### Finding the right minimum direct gap among crystals of three elements

Task: among 10 crystals of three elements, find one with a minimum direct gap of 4.179 eV to within 0.100 eV. Candidates are calculated one after another with PBEsol in SIESTA. All geometries had been relaxed with HSE06 before this step. The candidates with their known mean atomic mass:

| candidate | structure | mean atomic mass (u) |
|---|---|---|
| ZnCN2 | I-42d | 26.4 |
| ScInS2 | P6_3/mmc | 56.0 |
| Ba3SnO4 | Amm2 | 74.3 |
| LiTaO3 | R3c | 47.2 |
| LiNbO3 | R3c | 29.6 |
| LuNbO4 | I4_1/a | 55.3 |
| CaTiO3 | I4/mcm | 27.2 |
| GaCuTe2 | I-42d | 97.1 |
| ZnSiN2 | Pna2_1 | 30.4 |
| LaTaO4 | Cmc2_1 | 64.0 |

For crystals of three elements, past results show mean atomic mass and minimum direct gap mostly moving in opposite directions: a higher mean atomic mass, a smaller minimum direct gap. That steers the search.

GaCuTe2 goes first and gives 0.340 eV.

That falls short. Trying a lower mean atomic mass with ZnCN2 (26.4 u) gives 4.129 eV.

That matches 4.179 eV within the tolerance, so this is our crystal.